### Which biaxial strain in the (0001) plane brings the mean nearest-neighbour distance of HfSnS4 (P3m1) to a set value?

At which biaxial strain in the (0001) plane does the mean nearest-neighbour distance of HfSnS4 (P3m1) reach 2.577 Å, within 0.002 Å? You answer this with PBE+D3(BJ) calculations in GPAW. You can run the calculation only at -2, -1, 0, +1 and +2 %.

You start at 0 % and obtain 2.560 Å. The current value is too low. From physics we know that stretching a crystal usually moves its atoms apart, so +1 % is the sensible next choice. It yields 2.568 Å. The last two runs, joined by a straight line, suggest about +2.1 %. The closest available choice is +2 %, and it yields 2.577 Å. With this result the search is complete.